Among 11 crystals that contain oxygen, we want one whose elastic constant C11 is 243 GPa, within 9 GPa. The elastic constant C11 comes from MACE-MPA-0 calculations in MACE, one crystal at a time.

Here is the formation energy for each candidate, taken from earlier calculations.

```
candidate	structure	formation energy (eV/atom)
InPbO2	P4/mmm	-0.9999
Mg2Sc6O	Fm-3m	-0.6692
TiAlBi2O6	P4/mmm	-2.1403
LiGaO2	P4_12_12	-2.1548
Mg2Zn2HgO5	R3m	-1.7670
K2La2Si3O10	I4/mmm	-2.8261
NaLiNbO2	P3m1	-1.7478
BaSrTaSnO6	P4/mmm	-2.6925
InAg3O2	R-3m	-0.2857
Hf2NbO6	P-3m1	-3.2679
ScAl3O6	P-3m1	-3.2199
```

For crystals that contain oxygen, earlier results show that a higher formation energy mostly goes with a lower elastic constant C11. We use this to pick the next candidate.

Candidate 1 is NaLiNbO2. We get an elastic constant C11 of 186 GPa. The value is below the target. So the next crystal should have a lower formation energy. LiGaO2 has -2.1548 eV/atom, and it gives 123 GPa. With LiGaO2, we are further from the target than before. The rule of thumb is not exact, and the formation energy is not the whole story. We continue. Since the value lay below the target, the next candidate was ScAl3O6, which has a lower formation energy of -3.2199 eV/atom, and its calculation returned 323 GPa. A straight line through the last two results puts the target at a formation energy of about -2.7939 eV/atom. Of the crystals left, K2La2Si3O10 comes nearest, with -2.8261 eV/atom. It gives 237 GPa. This value is close enough to 243 GPa. We have found our crystal.